Crystals that contain tantalum: selection of a candidate by density

Among 12 crystals that contain tantalum, one with a density within 0.3 g/cm³ of 7.6 g/cm³ is sought. Calculations are performed with LDA in GPAW for a single candidate at a time.

As a basis for the selection, the table lists the previously known mean atomic mass of each candidate.

| candidate | structure | mean atomic mass (u) |
|---|---|---|
| Ta4PC3 | Pm-3m | 98.9 |
| Ta2MoN3 | P-6m2 | 83.3 |
| TaWC2 | R-3m | 97.2 |
| ZrTaCN | P4/mmm | 74.5 |
| TiTaSi2 | Cmmm | 71.2 |
| Ta2VC3 | Immm | 74.8 |
| TaWMoAsP2 | Cm | 99.6 |
| TaGe2B | P3m1 | 84.3 |
| LiTaO3 | R3c | 47.2 |
| TaNbMo2 | Cmmm | 116.4 |
| TaSiC2 | Pm | 58.3 |
| TaPtSi | Pnma | 134.7 |

Earlier results for crystals that contain tantalum show that those with a higher mean atomic mass mostly have a higher density. This guides the choice of candidates.

The first candidate is TiTaSi2, with a calculated density of 8.1 g/cm³.

Since the result is too high, the search moves to a lower mean atomic mass. The candidate TaSiC2, whose mean atomic mass is 58.3 u, gives 8.2 g/cm³.

With TaSiC2, the result moves in the opposite direction to that suggested by the rule of thumb. The mean atomic mass is clearly not all that counts, and the search continues with the remaining candidates. Since the result is too high, the search moves to a lower mean atomic mass. The candidate LiTaO3, whose mean atomic mass is 47.2 u, gives 7.7 g/cm³.

This result matches the target within the tolerance, so the crystal is the one being looked for. The search required three runs.